Target: an elastic constant C33 of 279.6 GPa, give or take 9.0 GPa. Candidates: 10 crystals that contain magnesium. Method: PET-OMAD-S in UPET, one crystal per run. From earlier calculations, the volume per atom of each candidate is already known:

| candidate | structure | volume per atom (Å³) |
|---|---|---|
| Mg2BrCl3 | P-6m2 | 26.42 |
| MgGeO3 | R-3 | 9.79 |
| SrMg2 | P6_3/mmc | 30.42 |
| Mg2SeS | R3m | 24.28 |
| CaMg14Ta | P-6m2 | 22.45 |
| MgZnSe2 | P3m1 | 24.25 |
| Mg2AsI | R3m | 31.16 |
| Mg3ZnHg2Se6 | P3m1 | 26.39 |
| BaMg2As2 | P-3m1 | 26.50 |
| MgZrOs2C4 | P4mm | 11.89 |

In earlier results for crystals that contain magnesium, volume per atom and elastic constant C33 mostly move in opposite directions: a larger volume per atom, a lower elastic constant C33. That tells us where to look.

Starting with Mg3ZnHg2Se6, we get an elastic constant C33 of 76.9 GPa. Below target. Next is MgGeO3, with a smaller volume per atom of 9.79 Å³. Result: 272.7 GPa. That fits, so the search stops with this crystal after two runs.